Screening crystals that contain indium for a given transverse speed of sound

Among 14 crystals that contain indium, we look for a transverse speed of sound of 1.8 km/s within 0.1 km/s, calculating one candidate after another with SevenNet-0 in SevenNet. The mean atomic masses of the candidates, known in advance, are:

| candidate | mean atomic mass (u) |
|---|---|
| In2CdAg5 (I4/mmm) | 110 |
| ScAl2InO6 (R3) | 31 |
| Mg3In (Cu3Au type) | 47 |
| ScInN2 (P4/mmm) | 47 |
| In2Os2O7 (Fd-3m) | 66 |
| ScAlGa4In2O12 (P1) | 39 |
| AlIn3Tl2Sb6 (C222) | 126 |
| Sc3In2N5 (C2/m) | 43 |
| ScInN2 (P4/nmm) | 47 |
| GaIn2Sb3 (Cc) | 111 |
| Sc2AlGa3In2O12 (R3) | 37 |
| Ga3InSb2P2 (R3m) | 79 |
| AlGa3InSb5 (Imm2) | 96 |
| AlIn3O6 (R3) | 47 |

Earlier results for crystals that contain indium show that those with a higher mean atomic mass mostly have a lower transverse speed of sound. This guides the choice of candidates. We begin with In2Os2O7, which gives 2.7 km/s. This is too high, so the next candidate has a higher mean atomic mass: AlGa3InSb5, with 96 u. It gives 1.7 km/s. This is within the tolerance, so this crystal is the one sought.